### ScAlO3 (C2/m): volume per atom against biaxial strain in the (001) plane

ScAlO3 (C2/m): which biaxial strain in the (001) plane gives a volume per atom of 10.662 Å³, to within 0.020 Å³? Calculations with PBE in VASP should answer this. Calculations are limited to the settings -2.25, -1.5, -0.75 and 0 %.

Began at -0.75 % and got 10.567 Å³.

The result is too low, and stretching a crystal usually gives it more volume. Moved to 0 % accordingly, which gives 10.669 Å³. That meets the target of 10.662 Å³ within tolerance. No further runs needed.